Which of 11 crystals that contain iridium has a Grüneisen parameter of 2.58 within 0.03? To answer this, candidates were calculated one after another using PBEsol as implemented in Quantum ESPRESSO.

For reference, the values of formation energy obtained in earlier calculations are summarised below for all candidates.

```
candidate,structure,formation energy (eV/atom)
Al2CuIr,P4/mmm,-0.57
Pt3Ir,Cu3Au type,0.08
LaIr2Si2,I4/mmm,-1.07
IrMo,Pmma,-0.34
TaIr3,Cu3Au type,-0.69
Nb3Ir,Pm-3n,-0.42
TiIrSb,half-Heusler,-0.79
Ni3IrSi8,Pm-3m,-0.49
ScIr,CsCl type,-1.02
YIr,CsCl type,-0.76
Ir2P,antifluorite,-0.44
```

For crystals that contain iridium, earlier calculations indicate that the Grüneisen parameter is mostly larger where the formation energy is higher. This relation informed the order in which candidates were examined.

The first candidate is Ni3IrSi8, for which the Grüneisen parameter comes out at 1.66.

The result is under the target, so we moved to Pt3Ir, a crystal with a higher formation energy (0.08 eV/atom). Its value is 2.56.

This is the crystal sought, identified after two runs.